Among 10 crystals of two elements, the aim is one with a density of 16.17 g/cm³, within 0.40 g/cm³. Candidates are calculated one after another with PBEsol in VASP 6.6.1.

Below is the mean atomic mass of each candidate, which is already known.

```json
[
  {"candidate": "Si5Sn7", "structure": "C2", "mean atomic mass (u)": 80.9},
  {"candidate": "MgTe", "structure": "P6_422", "mean atomic mass (u)": 76.0},
  {"candidate": "NiPd", "structure": "P4/nmm", "mean atomic mass (u)": 82.6},
  {"candidate": "ZnCd", "structure": "WC type", "mean atomic mass (u)": 88.9},
  {"candidate": "Ni3P", "structure": "I-4", "mean atomic mass (u)": 51.8},
  {"candidate": "Ta2S5", "structure": "Pmmn", "mean atomic mass (u)": 74.6},
  {"candidate": "Ta3B2", "structure": "P4/mbm", "mean atomic mass (u)": 112.9},
  {"candidate": "W2Mo", "structure": "Immm", "mean atomic mass (u)": 154.5},
  {"candidate": "NbO2", "structure": "I4/mmm", "mean atomic mass (u)": 41.6},
  {"candidate": "AgSn2", "structure": "P6/mmm", "mean atomic mass (u)": 115.1}
]
```

For crystals of two elements, earlier results show a higher density mostly in those with a higher mean atomic mass. The search follows this. The search begins with NbO2, whose density is 5.20 g/cm³. Since the value is too low, the next choice is AgSn2, whose mean atomic mass is higher at 115.1 u. The result is 8.19 g/cm³. Too low. I moved to a higher mean atomic mass with W2Mo (154.5 u), which gives 16.10 g/cm³. So this crystal is the one that was wanted, and no further candidates need to be checked.